For KLaRu2O6 (I-42m), the biaxial strain in the (001) plane is varied until the in-plane stress reaches 1.128 GPa within 0.300 GPa, with each run calculated by MACE-MPA-0 in MACE. At settings other than -1.5, -0.75, +0.75 and +1.5 %, no runs could be done.

Starting at +1.5 % gives a value of 2.660 GPa. Up to this point the value was too high. It is known that more stretching needs more tensile stress, so the search moved to -0.75 % and obtained -1.367 GPa. A linear estimate from the last two runs puts the target at about +0.64 %, so the next run is at +0.75 %, the nearest setting available. It gives 1.331 GPa. This meets the target within the tolerance, which ended the search.